Selection of a crystal by density of states near the Fermi level from crystals that contain ruthenium

Among 17 crystals that contain ruthenium, the search looks for a density of states near the Fermi level of 0.44 states/eV per atom, allowing 0.03 states/eV per atom. Each candidate is calculated separately with rev-vdW-DF2 in CP2K 2026.2. Before these calculations, all structures had been relaxed with r2SCAN.

For each candidate, the mean atomic mass is known in advance. The table lists it.

\begin{tabular}{lr}
\hline
candidate & mean atomic mass (u) \\
\hline
IrRuWMo (Pmmm) & 143.27 \\
TaRu (P4/mmm) & 141.01 \\
TaRu3Si2 (P4/mmm) & 90.05 \\
Ta5RuW4 (P4/mmm) & 174.12 \\
Al2RuMo5 (P-4m2) & 79.35 \\
Al4CuRu (I422) & 45.42 \\
Ta3NbRu4 (I4/mmm) & 130.00 \\
Ru9Mo (P-6m2) & 100.56 \\
TiAl6Ru3 (Amm2) & 51.30 \\
TaRu2 (P6\_422) & 127.70 \\
Ru3WSi2 (P4/mmm) & 90.54 \\
TaRu (R-3m) & 141.01 \\
TaNb2Ru2W (P4mm) & 125.46 \\
ZrRu3N4 (Cmmm) & 56.31 \\
Zr2RuN3 (P-3m1) & 54.26 \\
NbRu3Si2 (P4/mmm) & 75.38 \\
IrRu3 (Pmm2) & 123.86 \\
\hline
\end{tabular}

The search is guided by earlier results for crystals that contain ruthenium, in which a higher mean atomic mass mostly came with a higher density of states near the Fermi level.

For TaRu3Si2, the first candidate, the density of states near the Fermi level is 0.56 states/eV per atom. Above target, so the next candidate is NbRu3Si2, with a lower mean atomic mass of 75.38 u. It gives 0.55 states/eV per atom. The result exceeds the target. Next comes ZrRu3N4, whose mean atomic mass is lower at 56.31 u. Result: 0.95 states/eV per atom. The result for ZrRu3N4 runs against the expected trend. The mean atomic mass does not fully determine the outcome. Further candidates follow. Since the value is above the target, the search moves to a lower mean atomic mass. TiAl6Ru3, at 51.30 u, yields 0.42 states/eV per atom. This matches 0.44 states/eV per atom within the tolerance. The search ends here.